# Selecting among crystals of space group Cm by effective hole mass

We search 8 crystals of space group Cm for an effective hole mass of 0.218 mₑ, allowing 0.020 mₑ. One candidate at a time is calculated with PBE+D3 in CP2K. Before these calculations, all structures were relaxed with a different method, PBE+D3(BJ). Before the search, the band gap of each candidate is known from previous calculations, as listed below.

```
candidate     band gap (eV)
In6Se5S               0.323
AlGaIn4Se3S3          1.333
Ga5In3TeSe7           0.443
Ga8Te3Se3S2           0.595
SnSeS                 0.673
Al2In4Se3S3           1.256
Ga2In4Se3S3           1.122
Ga3InSe4              0.529
```

Earlier results hold a useful trend for crystals of space group Cm. Their effective hole masses mostly rise with their band gaps, so a larger band gap points to a larger effective hole mass, and this guides the choice.

For the first candidate, Ga5In3TeSe7, the result is 0.150 mₑ. This is too low, so the next candidate has a larger band gap: Ga3InSe4, at 0.529 eV. It gives 0.164 mₑ. Too low, so we move to a larger band gap. For Ga8Te3Se3S2, with 0.595 eV, the result is 0.214 mₑ. This crystal is the one sought, and the search ends.